### Looking through crystals that contain aluminium for a given mean nearest-neighbour distance

Among 12 crystals that contain aluminium, one is sought whose mean nearest-neighbour distance is 2.037 Å within 0.040 Å. Calculations with LAK in VASP are run on one candidate after another. The mean atomic mass of every candidate is already known and listed below.

| candidate | mean atomic mass (u) |
|---|---|
| HfAl3 (Cu3Au type) | 64.9 |
| ZnAl (R-3m) | 46.2 |
| MgAl2O4 (R3m) | 20.3 |
| AlSn3N (Pm-3m) | 79.4 |
| TiAl3N4 (P-43m) | 23.1 |
| AlGaIn4As2P4 (Cm) | 69.1 |
| Sc2AlBiO6 (R3) | 42.2 |
| Al2GaInN4 (Cm) | 36.8 |
| GaAl3N4 (Pm-3m) | 25.8 |
| Cr2Al (I4/mmm) | 43.7 |
| LiAlO2 (I4_1/amd) | 16.5 |
| AlN (wurtzite) | 20.5 |

Among crystals that contain aluminium, a higher mean atomic mass has mostly gone with a larger mean nearest-neighbour distance in earlier results. That guides the choice here. Candidate one is LiAlO2, which gives 1.900 Å. The result is too low. We move to TiAl3N4, whose mean atomic mass is higher at 23.1 u, and get 1.921 Å. By a linear estimate, the target needs a mean atomic mass of about 59.6 u. Among the remaining crystals, HfAl3 is closest at 64.9 u. Its result is 2.887 Å. The linear estimate is a mean atomic mass of about 28.1 u. GaAl3N4, whose mean atomic mass is 25.8 u, comes nearest and gives 2.049 Å. This is the one. No further candidates are needed.